For SrNi2As2 (I4/mmm), the biaxial strain in the (001) plane is sought at which the mean nearest-neighbour distance equals 2.571 Å within a tolerance of 0.002 Å. The calculations are done with PBE in VASP 6.6.1. A run may be performed at each of the settings -2.4, -1.2, 0, +1.2 and +2.4 %, but at no other setting.

The search begins at 0 %, where the result is 2.561 Å. It is known that stretching a crystal usually moves its atoms apart. As the value so far is too low, the next setting lies on the side this indicates, and the run at +1.2 % gives 2.572 Å. The result agrees with the target of 2.571 Å within the tolerance, so the search is complete after two runs.